**How I picked one of the crystals that contain antimony for its elastic constant C13**

The question is which of 11 crystals that contain antimony has an elastic constant C13 of 82.66 GPa, within 3.00 GPa. I calculated the elastic constant C13 one candidate at a time with r2SCAN in the unnamed plane-wave code.

For each candidate, the volume per atom is known from earlier calculations and is shown below.

```
candidate	volume per atom (Å³)
MgSn2Sb2 (R-3m)	28.5
Na6BiSb (P-6m2)	29.9
ScAl2GaSb4 (P4/mmm)	24.3
Y3Sc2InSb6 (P3m1)	28.2
PdSb (NiAs type)	20.6
Ga6SbAs5 (P3m1)	23.7
V2MnCoSb2 (R3m)	16.1
ZnGeSb2 (I-42d)	28.5
PtSb (NiAs type)	20.9
NiSb (NiAs type)	17.1
Gd4BiSbO4 (P4/mmm)	20.6
```

Among crystals that contain antimony, a larger volume per atom has mostly gone with a lower elastic constant C13 in earlier results. I relied on that when picking candidates.

For Na6BiSb, my first candidate, the elastic constant C13 is 3.99 GPa. To bring the value up, PdSb is chosen for its smaller volume per atom (20.6 Å³). Result: 82.79 GPa. That matches 82.66 GPa, so this is the crystal I was after, found in two runs.